This section searches 15 crystals that contain sodium for a band gap of 1.92 eV, with a tolerance of 0.20 eV. Each candidate is calculated in turn with HSE06 using the unnamed code. All calculations start from structures relaxed beforehand with r2SCAN. For all candidates, the mean atomic mass is already available, as listed below.

```
candidate              mean atomic mass (u)
BaNa2SiS4 (I-42m)                        42
NaLuRhSb (P-43m)                        106
KNaSe (half-Heusler)                     47
BaNa2SiTe4 (I-42m)                       90
NaCoO2 (R-3m)                            28
Na2LiTaSe3S (Cm)                         63
CsNaSe (half-Heusler)                    78
NaBiO2 (R-3m)                            66
BaNa2SiSe4 (I-42m)                       66
NaLi2TaSe3S (Cm)                         61
NaLuRhSb (P-42m)                        106
Na4CuPdF8 (P-1)                          30
Na2CoSnO4 (C2/m)                         36
Na2BeSnS4 (I-4)                          38
Na3Bi (P6_3/mmc)                         69
```

Among crystals that contain sodium, a higher mean atomic mass mostly goes with a smaller value of band gap, according to earlier results. The search makes use of this.

The search starts with NaLuRhSb (P-42m), whose band gap comes out as 0.00 eV. Because the result is too low, Na3Bi is calculated next. Its mean atomic mass of 69 u is lower, and it yields 0.00 eV. Too low a value calls for a lower mean atomic mass, so Na2CoSnO4 (36 u) follows. It gives 2.99 eV. A straight line through the last two results places the target at a mean atomic mass of about 48 u. Of the remaining candidates, KNaSe comes closest with 47 u, and it gives 2.95 eV. Too high a value calls for a higher mean atomic mass, so NaBiO2 (66 u) follows. It gives 1.88 eV. This crystal matches the target 1.92 eV, so the search stops here after five runs.